Screening crystals that contain molybdenum for one particular mean nearest-neighbour distance

The task is to find, among 12 crystals that contain molybdenum, one with a mean nearest-neighbour distance of 2.19 Å, give or take 0.02 Å. Each candidate is calculated in turn with r2SCAN in VASP. For every candidate, the mean atomic mass is already known:

| candidate | structure | mean atomic mass (u) |
|---|---|---|
| CuRuWMo | Pmm2 | 111 |
| TaMo3C4 | Pm-3m | 65 |
| HfTiMo2Si8 | P2 | 54 |
| TiMoSeS | P3m1 | 64 |
| ZrTaMoSi6 | P2 | 60 |
| Hf2TiMoC4 | C2/m | 69 |
| WMo2C3 | Cm | 69 |
| WMoSi2Ge2 | Amm2 | 80 |
| AgMo3 | Cu3Au type | 99 |
| MoN | rock salt | 55 |
| NbCo6Mo | P4/mmm | 68 |
| MoGe2 | Pnma | 80 |

Among crystals that contain molybdenum, a higher mean atomic mass usually goes with a larger mean nearest-neighbour distance. The search uses this as a guide.

First up is Hf2TiMoC4, with a result of 2.22 Å.

The result is too high. The next pick is TaMo3C4, with a lower mean atomic mass of 65 u. It returns 2.19 Å.

This crystal is the one the search was looking for.